We searched 11 crystals that contain oxygen for one with a minimum direct gap of 2.558 eV, within 0.100 eV, computing the minimum direct gap of each candidate in turn with r2SCAN in VASP. The table below lists the mean nearest-neighbour distance of each candidate, as known from earlier calculations.

| candidate | structure | mean nearest-neighbour distance (Å) |
|---|---|---|
| SiGeO4 | Pc | 1.6585 |
| Mg2GeO4 | I-42d | 1.8292 |
| ZrGeSn2O8 | Cmm2 | 1.9720 |
| ZrHf2TiO8 | P2 | 2.0056 |
| Ca8Bi3SbO2 | Amm2 | 2.7118 |
| KHf2BiO6 | Fm-3m | 2.2159 |
| Mg5CdO6 | P4/mmm | 2.0781 |
| Zr3Si2O10 | C2/m | 1.8178 |
| CdSeO4 | Pmn2_1 | 1.7527 |
| La4PtO8 | Cmmm | 2.1417 |
| ZrGe3O8 | P-4m2 | 1.8664 |

In earlier results for crystals that contain oxygen, the minimum direct gap was mostly smaller where the mean nearest-neighbour distance was larger. The search uses this as a guide.

1. The search began with Mg5CdO6, with a result of 3.674 eV.
2. Too high, so a larger mean nearest-neighbour distance was needed next. La4PtO8, with a mean nearest-neighbour distance of 2.1417 Å, yields 2.484 eV.

With this the target of 2.558 eV is met within the tolerance, and this crystal is the answer.